Finding the biaxial strain in the (0001) plane that gives Li2VBiO6 (R3) the wanted volume per atom

The question is simple to state: what biaxial strain in the (0001) plane gives Li2VBiO6 (R3) a volume per atom of 11.123 Å³, to within 0.030 Å³? Calculations with PET-OMAD-S in UPET provide the answer. I can only run the calculation at the following settings: -1, 0, +1 and +2 %.

At 0 % the calculation gives 10.923 Å³.

My result is too low at this point. Since stretching a crystal usually gives it more volume, the next setting should be +2 %. It gives 11.320 Å³.

A straight line through the last two runs reaches the target at about +1.0 %. The nearest setting available is +1 %, which gives 11.112 Å³.

This result lies within the tolerance of the target value, so no further run is needed.